At which share of Cs replaced by Rb does the mean nearest-neighbour distance of CsGaS2 (C2/c) reach 2.641 Å, within 0.003 Å? Calculations with PET-OMat-S in UPET 0.3.1 answer this. Only the values 0, 25, 50, 75 and 100 % can be sampled in the calculations.

The starting point is 100 %. It gives 2.602 Å.
Run one used the outermost setting, and the value came out too low. The remaining settings are all on one side. The search moved to 50 %. This run gave 2.642 Å.
This meets the target of 2.641 Å within the tolerance. The search ends.